The density of states near the Fermi level of SiGeSn (Ima2) should come to 0.10 states/eV per atom, within 0.01 states/eV per atom. The question is which share of Sn replaced by Pb achieves this. Runs with vdW-DF-C09 in SIESTA 5.4.2 are used to find out. Only 0, 25, 50, 75 and 100 % can be used. Other settings are not available for runs.

The first run is at 50 %. It gives 0.22 states/eV per atom. Too high so far. To find the direction, the next run is at 75 %. The result is 0.27 states/eV per atom.

The target lies the other way. The next setting is 25 %. It yields 0.15 states/eV per atom. The last two runs define a straight line. It meets the target near 4 %. The run is made at 0 %, the nearest setting, and gives 0.10 states/eV per atom. The result meets the target of 0.10 states/eV per atom within the tolerance. The search stops after four runs.